Adjusting thickness of a hydrogen-capped film with (110) faces to reach a target ionisation energy for Ge (diamond)

Which thickness of a hydrogen-capped film with (110) faces gives Ge (diamond) an ionisation energy of 4.63 eV, within 0.03 eV? Each run is a PBE calculation in GPAW 26.7.0. Calculations can be done at 4.1, 6.1, 8.1 and 10.2 Å only.

Initial setting 10.2 Å gives 4.42 eV. First run at an extreme setting: the value is too low. All remaining settings lie on one side of it. Next is 8.1 Å, with a result of 4.50 eV. Still short of the target. Going further, to 6.1 Å, gives 4.64 eV. This is within the tolerance, so the search ends.